Target: a density of 5.346 g/cm³, within 0.300 g/cm³, among 14 crystals of space group Pmm2. Each candidate is calculated in turn using PET-OMAD-S in UPET. Each candidate's mean atomic mass is known in advance:

| candidate | mean atomic mass (u) |
|---|---|
| Ag3Sb | 111.34 |
| Ta3VSi4 | 88.27 |
| TaNbAsP | 94.94 |
| Ta5WN6 | 97.72 |
| AlCu6Sn | 65.87 |
| Ga3InAs3P | 72.47 |
| Al2InBP4 | 37.94 |
| Al3BSb4 | 72.35 |
| Al3InAs2P2 | 50.94 |
| B4AsN3 | 20.02 |
| Ga4SbAs2N | 70.56 |
| Ti2Al5W | 51.81 |
| Si3Ge | 39.22 |
| AlIn3SbN3 | 66.90 |

Earlier results for crystals of space group Pmm2 show that those with a higher mean atomic mass mostly have a higher density, which guides the choice.

1. Candidate one is Ag3Sb: 9.804 g/cm³.
2. As the value is above the target, Ga3InAs3P is chosen next for its lower mean atomic mass of 72.47 u. It yields 5.154 g/cm³.

Close enough to 5.346 g/cm³, so this crystal is the one looked for.